To identify a crystal with a band gap of 2.480 eV (tolerance 0.300 eV) among 12 crystals that contain silicon, GLLB-SC calculations were run in GPAW for one candidate at a time. All crystal structures had been relaxed with PBEsol before these calculations. The mean atomic mass was already known for every candidate and is listed below.

```
candidate         mean atomic mass (u)
MgSiP2 (I-42d)                   28.58
SiGe3 (P-4m2)                    61.49
Si3GeO8 (P321)                   23.74
HfSiGe4N8 (C2/m)                 43.51
Si5SnC6 (Pm)                     27.60
TiSiC2 (Ima2)                    24.99
TiSi2C3 (P3m1)                   23.34
Si2GeN4 (Cc)                     26.40
HfSi2N4 (R3m)                    41.53
Si5Sn (Pm)                       43.19
ZrHfSi2O8 (I-4)                  37.82
Si10Ge5Sn (P1)                   47.67
```

Earlier results for crystals that contain silicon had shown a tendency for those with a higher mean atomic mass to have a smaller band gap, and the search made use of this.

The initial candidate, Si5SnC6, gave a band gap of 1.874 eV. The next candidate, TiSiC2, was chosen for its lower mean atomic mass of 24.99 u, because the previous value was too low. It gave 2.454 eV. With this result, the crystal that was looked for had been found.